For GeO2 (rutile), the question is which thickness of a film with (100) faces gives an electron affinity of 6.04 eV, to within 0.02 eV. It is answered with PBE+D3 calculations in VASP. The geometries used were relaxed with PBEsol in advance. Runs can be performed only at 4.4, 6.6, 8.9 and 11.1 Å.

The search starts at 4.4 Å, which gives 5.92 eV. The search began at one end of the range, where the value came out too low. Moving to the only side left, 6.6 Å gives 6.05 eV. This is within the tolerance, so the search ends.